Using GPAW with PBEsol+D3, the minimum direct gap is calculated for candidates from 9 crystals that contain bromine, one at a time, until one reaches 1.914 eV within 0.060 eV. The crystal structures were relaxed beforehand with r2SCAN+D3(BJ), a different method from the one used for the values here. The search is guided by the mean atomic mass, which is already known for all candidates:

```
candidate      structure  mean atomic mass (u)
BiSBr               Pnma                 107.0
K2CdBr2F2         P4/mmm                  55.5
BiBrO             P4/nmm                 101.6
BiTeBr              Pnma                 138.8
BiBrO               Pnma                 101.6
ZnH10C10Br4N2     P2_1/c                  20.1
BrF3              Cmc2_1                  34.2
Cd3Br4Cl2            P-1                  80.9
BiSeBr              Pnma                 122.6
```

Previous results show a tendency, within crystals that contain bromine, for a higher mean atomic mass to go with a smaller minimum direct gap. This informs the order in which candidates are examined.

A first calculation, for BiTeBr, returns 1.135 eV.

The value falls short of the target, so the next candidate should have a lower mean atomic mass. BiBrO (P4/nmm), at 101.6 u, gives 2.172 eV.

Linear estimate from the last two results: mean atomic mass about 110.9 u. Closest remaining candidate: BiSBr, at 107.0 u. Result: 1.899 eV.

With this the search is complete after three runs: this is the crystal required.